### Biaxial strain in the (0001) plane as a means of setting the maximum zone-centre phonon frequency without LO shift of GaS (P6_3/mmc)

This study seeks the biaxial strain in the (0001) plane that brings the maximum zone-centre phonon frequency without LO shift of GaS (P6_3/mmc) to 349.1 cm⁻¹, within 1.0 cm⁻¹, by means of MACE-MPA-0+D3(BJ) calculations with MACE. In the present work, only the settings -1, 0, +1 and +2 % were accessible to calculation.

At +2 %, the first result is 340.4 cm⁻¹. A result that is too low at the outermost setting leaves only one direction open. The subsequent run therefore used 0 %, for which the value was 356.4 cm⁻¹. The straight line through the preceding two runs meets the target at roughly +0.9 %. At the nearest available setting, +1 %, the result is 348.4 cm⁻¹. This value lies within the tolerance, and the search therefore ends after three runs.

The runs described above are listed below in the order in which they were carried out.

| strain (%) | max. phonon at Γ, no LO shift (cm⁻¹) |
|---|---|
| 2 | 340.4 |
| 0 | 356.4 |
| 1 | 348.4 |